Among 17 crystals that contain tin, we are looking for one with a longitudinal speed of sound of 3.3 km/s, within 0.1 km/s. We compute the longitudinal speed of sound for one crystal after another, using PET-OMat-S in UPET. For every candidate we already know the mean atomic mass, listed below.

| candidate | structure | mean atomic mass (u) |
|---|---|---|
| Cd3Pt3SnSb | Pm | 145.4 |
| TiSn3Se2S6 | C2 | 62.9 |
| ZrSi5SnC5 | P3 | 34.2 |
| Si4Ge5Sn | I-4 | 59.4 |
| MnNi6Sn | Fm-3m | 65.7 |
| LiMgPdSn | F-43m | 64.1 |
| CuAgSn2 | P-3m1 | 102.2 |
| CoCu2Sn | Pmmn | 76.2 |
| CdSnSeO2 | P4/mmm | 68.4 |
| HfNi4Sn | F-43m | 88.7 |
| Nb3Ir3Si2GeSn | Pm | 110.3 |
| CoAgSn2 | P-3m1 | 101.1 |
| NiCu2Ag2PdSn2 | Pm | 93.2 |
| SiGe4Sn5 | Cm | 91.2 |
| IrSn | P6/mmm | 155.5 |
| In4Ni5Sn | Cm | 87.1 |
| SrPtSn3 | I4mm | 127.8 |

To choose the next candidate, we lean on earlier results for crystals that contain tin, which show that those with a higher mean atomic mass mostly have a lower longitudinal speed of sound.

First up is CdSnSeO2, with a longitudinal speed of sound of 4.7 km/s. Too high. Nb3Ir3Si2GeSn, whose mean atomic mass is 110.3 u, is higher in mean atomic mass and gives 4.6 km/s. The result exceeds the target, so a higher mean atomic mass is needed. Cd3Pt3SnSb has 145.4 u and gives 2.9 km/s. Linearly, the last two results point to a mean atomic mass near 137.1 u. The closest candidate still open is SrPtSn3 at 127.8 u, which gives 3.3 km/s. That settles it: this is the crystal we were looking for, found after four runs.